## Adjusting pressure to reach a chosen lattice thermal conductivity at 300 K in CaTe (rock salt)

At which pressure does the lattice thermal conductivity at 300 K of CaTe (rock salt) come to 32.0 W/(m K), within 2.0 W/(m K)? Calculations with PBEsol, run in VASP, are used to settle this. Runs are possible only at the following settings: 0, 2, 4, 6 and 8 GPa.

The initial run is made at 0 GPa and returns 10.2 W/(m K).

With the starting setting at the edge of what is available and its result below the target, the search can only proceed in one direction. It moves to 2 GPa, where the calculation returns 15.4 W/(m K).

From the last two points, a linear estimate places the target at roughly 8.4 GPa. The run at 8 GPa, the closest setting on offer, returns 43.5 W/(m K).

The linear estimate from the last two runs is about 5.5 GPa. Taking the nearest available setting, 6 GPa, the calculation gives 32.9 W/(m K).

Since the result falls inside the tolerance, the search is complete after four runs.